## Finding the biaxial strain in the (0001) plane that gives Pt3Ru5 (P-6m2) a chosen density

Let me now determine at which biaxial strain in the (0001) plane the density of Pt3Ru5 (P-6m2) equals 15.12 g/cm³ to within 0.02 g/cm³. I calculate it with MACE-MPA-0, running MACE. The runs I have available cover 0, +0.8, +1.6 and +2.4 % and nothing in between.

At +1.6 % I obtain 15.25 g/cm³. I have a value that is too high. Because stretching a crystal usually lowers its density, the next setting to try is +2.4 %, and it yields 15.11 g/cm³. This is close enough to the target of 15.12 g/cm³, and the search ends after two runs. Interpolated between the runs, the setting for exactly 15.12 g/cm³ comes to about +2.343 %.